## Finding the pressure that gives CuSbSO (R3m) a set static permittivity

Find, with PBE in VASP 6.6.1, the pressure that gives CuSbSO (R3m) a static permittivity of 22.69 within 0.07. Runs are possible only at 0, 2, 4 and 8 GPa.

First, at 0 GPa, the result is 22.27.

Since the first run, at an end setting, already gave a value that is too low, only one side is left. Next: 4 GPa, giving 22.66.

This lies within the tolerance. Done after two runs.